The aim is to identify which of 9 crystals that contain selenium has a band gap of 1.69 eV, to within 0.08 eV. The band gap is calculated with HSE06 in VASP 6.6.1, one candidate at a time. Prior to these calculations, the crystal structures were relaxed with r2SCAN. The following table lists the known mean atomic mass of each candidate.

| candidate | structure | mean atomic mass (u) |
|---|---|---|
| AlHgAsSe | R3m | 95.4 |
| Zn2TeSe | R3m | 84.3 |
| Sn2Pb4Te4SeS | Cm | 140.6 |
| TlSe | I4/mcm | 141.7 |
| MgZn3SeS3 | P3m1 | 49.4 |
| CdSe | P4_2/mnm | 95.7 |
| MgBeSe2 | P-4m2 | 47.8 |
| ScGa2InSe6 | P-3m1 | 77.3 |
| Zr4Se5S3 | P1 | 71.3 |

The choice of candidates draws on earlier results for crystals that contain selenium, which indicate that a higher mean atomic mass mostly goes together with a smaller band gap.

The calculation for MgBeSe2, taken first, gives 3.72 eV.

To lower the result, a candidate with a higher mean atomic mass is selected, namely CdSe (95.7 u). It yields 1.69 eV.

As this value is within the tolerance of the target, the search is concluded, and this crystal is the one sought.